Target: a band gap of 1.351 eV, within 0.200 eV, among 14 crystals that contain potassium. Candidates are computed in turn with B3LYP in VASP 6.6.1. Before these calculations, the crystal structures had been relaxed with PBEsol. Already known for all candidates is the mean atomic mass:

```
candidate	structure	mean atomic mass (u)
KSrSiO3F	P-6m2	32
KIn3Sb2Te2	P-4m2	110
K2SiI5Br	I4mm	91
KLaTiO4	P4/nmm	41
K4NiPtH4	P4/mmm	41
KBiF6	P4_2/mcm	45
K3Cu3P2	R-3m	46
K3Cu3As2	R-3m	57
CsKPtF6	F-43m	53
KSrCO3F	P-6m2	29
K2BiSbF12	Cmmm	40
K4ZnP2	R-3m	41
KC	Immm	26
K2PtCl4	P4/mmm	59
```

The choice is guided by earlier results for crystals that contain potassium: a higher mean atomic mass has mostly come with a smaller band gap.

1. The first candidate, K2BiSbF12, gives 5.516 eV.
2. To come down, the next choice is K2SiI5Br, whose mean atomic mass of 91 u is higher. It gives 1.228 eV.

This is the crystal that was wanted, and the search ends.